The question here is which biaxial strain in the (001) plane gives Ba2HfTiO6 (P4/mmm) a density of 6.85 g/cm³, within 0.02 g/cm³. We calculate the density with MACE-MPA-0, using MACE. We can only run the calculations at 0, +1.2, +2.4 and +3.6 %.

At 0 %, our first run yields 7.07 g/cm³. So far the result is too high. We know that stretching a crystal usually lowers its density. This points to +2.4 %, which yields 6.84 g/cm³. The search stops here, with two runs in total, because this value matches 6.85 g/cm³ closely enough. If we interpolate between the runs, we find that exactly 6.85 g/cm³ lies at about +2.30 %.